The question here is at which pressure the mean nearest-neighbour distance of Zn3SnO4 (P3m1) reaches 1.974 Å, within 0.002 Å, and calculations with PBEsol in VASP are used to answer it. The calculations, however, can be carried out only at the settings 0, 2, 4 and 8 GPa, and the answer must therefore be sought among these values.

We begin at 0 GPa, where the calculation gives 2.008 Å. It is known that pressure usually brings the atoms closer together. With the current value too high, this fixes the side on which the search must continue, and the run with 4 GPa returned 1.989 Å.

A linear estimate from the last two results places the target at about 7.2 GPa, so the next run is made at 8 GPa, the closest setting available, and gives 1.973 Å. That is close enough to 1.974 Å, so no further run is needed.

For reference, the table below lists every run discussed so far, arranged in the sequence in which each was made.

```
pressure (GPa)  mean nearest-neighbour distance (Å)
0                                             2.008
4                                             1.989
8                                             1.973
```